# Screening crystals of space group Cm that contain phosphorus for a chosen formation energy

This part of the report searches 12 crystals of space group Cm that contain phosphorus for one with a formation energy of -0.20 eV/atom, within 0.02 eV/atom, and the formation energy of each candidate is calculated in turn with PBE+D4 in CP2K.

For each of the candidates, the mean nearest-neighbour distance had already been calculated previously, and the values are listed below.

| candidate | mean nearest-neighbour distance (Å) |
|---|---|
| In3SbAsP | 2.6240 |
| Al3Ga2InAs2P4 | 2.3917 |
| Al3SbAsP | 2.4308 |
| Ga3SbAsP | 2.4280 |
| Li3PSeS3 | 2.2124 |
| AlGa3As2P2 | 2.3869 |
| Al3Ga4P3N4 | 2.0168 |
| Ga7SbAs7P | 2.4550 |
| Al3Ga2InP6 | 2.3692 |
| Ga7InAs7P | 2.4475 |
| Al2AsP | 2.3932 |
| Ga5In2Sb5P2 | 2.5446 |

Earlier results for crystals of space group Cm that contain phosphorus show that those with a larger mean nearest-neighbour distance mostly also have a higher formation energy, and this trend was used to guide the choice of candidates.

Starting with Al3Ga2InAs2P4, the formation energy comes out as -0.41 eV/atom. The value is below the target, so the search moves to a candidate with a larger mean nearest-neighbour distance. This is Ga5In2Sb5P2, whose mean nearest-neighbour distance is 2.5446 Å, and it gives -0.11 eV/atom. A straight line through the last two results puts the target at a mean nearest-neighbour distance of about 2.4987 Å. Of the remaining candidates, Ga7SbAs7P comes closest with 2.4550 Å, and it gives -0.19 eV/atom. As this falls within the allowed deviation from -0.20 eV/atom, this crystal is the one that was sought, and the search stopped here.